For MgCdHg2Te4 (Pmm2), I searched for the share of Hg replaced by Zn that brings the lattice parameter b to 9.1679 Å ± 0.0200 Å. All runs used r2SCAN in VASP. My runs are restricted to a fixed set of settings, namely 0, 25, 50, 75 and 100 %.

I began with a run at 75 %, which gave 8.9844 Å. The value is below the target. To find the direction, I tried 50 %, which gave 9.0871 Å. From a straight line through the last two runs I expected the target near 30 %. The run at 25 %, the nearest setting, gave 9.1777 Å. The result lies within the tolerance of the target, so no further runs are needed.